From 15 crystals of space group P4/mmm, a crystal with a density of 8.194 g/cm³, within 0.300 g/cm³, was sought. Each candidate was calculated individually with PET-OMat-S in UPET.

For all candidates, the mean atomic mass had been determined previously. The values are listed below.

```
candidate   mean atomic mass (u)
CoNiSi2Ge2                 53.18
TaAl6W                     65.84
SnPb3Se4                  132.02
LiCuCl2                    35.35
Mn3Fe7Co4                  56.53
RbPbI2Br                  125.27
CuPbBi2                   172.18
CaTi2PbS6                  53.54
GePb3S4                   102.81
TiPt                      121.47
La2ZnAu                   135.04
Mg3SnTe2S2                 63.87
TiAl6Mo                    38.21
NaNbSO2                    35.99
Mg2TeSe                    63.80
```

Candidates were selected using the trend found earlier for crystals of space group P4/mmm: a higher mean atomic mass mostly came with a higher density.

1. The initial candidate, TiAl6Mo, gave a density of 4.120 g/cm³.
2. The result was too low, so a crystal with a higher mean atomic mass was chosen next: GePb3S4, with a mean atomic mass of 102.81 u. It gave 6.684 g/cm³.
3. Fitting a straight line to the last two points gave a mean atomic mass of roughly 140.85 u for the target. The candidate nearest to this, La2ZnAu (135.04 u), gave 8.364 g/cm³.

With this result, the crystal that was looked for had been found.